Which of 11 crystals that contain chromium has a formation energy of -1.111 eV/atom, within 0.050 eV/atom? Each candidate is calculated in turn. The calculations use PBE in the unnamed code. Each candidate's mean atomic mass is given in the following table.

```
candidate   structure  mean atomic mass (u)
Ta6Cr7           R-3m                111.51
CrCo2Si       Heusler                 49.49
MnCrCd2Pt2         Cm                120.32
ZrHfCrN3         P3m1                 60.62
Cr2AuRuO4        C2/m                 58.25
Cr2MoSn6         C222                101.36
MnCrAlSb         P2_1                 63.92
CrSb        NiAs type                 86.88
CrTl2Pb2O6     I4/mmm                 88.29
CrAlFeSb         P2_1                 64.15
Rb4CrPtF12       R-3m                 45.38
```

Earlier results cover crystals that contain chromium. In them, a higher formation energy usually accompanies a higher mean atomic mass. That trend guides which candidate comes next.

The opening candidate is CrAlFeSb, with a result of 0.093 eV/atom. The result is too high. Next comes Rb4CrPtF12, with a lower mean atomic mass of 45.38 u. Its value is -2.460 eV/atom. Drawn straight through the last two results, the line meets the target near 55.30 u in mean atomic mass. Cr2AuRuO4 comes nearest of the rest, at 58.25 u. The value is -1.121 eV/atom. It matches the target of -1.111 eV/atom. The search stops after three runs.